### Adjustment of biaxial strain in the (0001) plane to reach the required density of LuNbSe4 (P-6m2)

Target: a density of 7.023 g/cm³ for LuNbSe4 (P-6m2), tolerance 0.009 g/cm³. Variable: biaxial strain in the (0001) plane. Calculations: PBE+D3(BJ) in the unnamed code. The set of permitted settings is -1, -0.5, 0, +0.5 and +1 %. Runs outside this set are not possible.

The search starts at 0 %, which gives 6.934 g/cm³. Value so far: too low. Known behaviour: stretching a crystal usually lowers its density. Next setting: -1 %, result 7.024 g/cm³. This is within tolerance of the target, and the search ends. By interpolation between the runs, exactly 7.023 g/cm³ corresponds to about -0.989 %.